Transverse strain of Ti4CN3 (Cmmm) as a function of strain along [010] under uniaxial stress

At which strain along [010] under uniaxial stress does the transverse strain of Ti4CN3 (Cmmm) reach −0.27 %, to within 0.03 %? Calculations with PBEsol in VASP 6.6.1 answer this. Runs are possible only at -1.6, -0.8, +0.8 and +1.6 %.

A first run is made at −1.6 %. It gives 0.31 %.

So far the result is too high. It is known that a crystal that is stretched in one direction usually shrinks across it. The search therefore moves to +0.8 %, which gives −0.14 %.

The last two runs, joined by a straight line, point to about +1.49 %. The run is made at +1.6 %, the nearest setting, and gives −0.26 %.

That meets the target of −0.27 % within the tolerance, so no further runs are needed.